## Density of CoIrSi2 (P2_1) as a function of biaxial strain in the (001) plane

Goal: find the biaxial strain in the (001) plane at which the density of CoIrSi2 (P2_1) reaches 10.26 g/cm³, within 0.02 g/cm³. Calculations with PBEsol in GPAW. The available settings are 0, +1.2, +2.4 and +3.6 %, and no others can be run.

First run at 0 % gives 10.60 g/cm³.

Current result: too high. Because stretching a crystal usually lowers its density, +1.2 % is the setting to try next. The run gives 10.50 g/cm³.

The last two runs put the target at about +4.1 % on a straight line. The closest setting, +3.6 %, gives 10.26 g/cm³.

The target is met within tolerance after three runs. No further runs.